For In2SiGeO7 (Cm), the goal is a band gap of 2.16 eV within 0.02 eV, and PBE calculations in GPAW are used to find the biaxial strain in the (001) plane that achieves it. Because the runs could be performed only at 0, +1.2, +2.4 and +3.6 %, the search for the wanted value is restricted to these settings.

The search opens with a run at +3.6 %, which gives 1.87 eV. With the first run at a limit of the range and its value too low, the search could move in one direction only. It turned next to +1.2 %, and the result was 2.15 eV. That is close enough to the target of 2.16 eV, and the search is complete after two runs.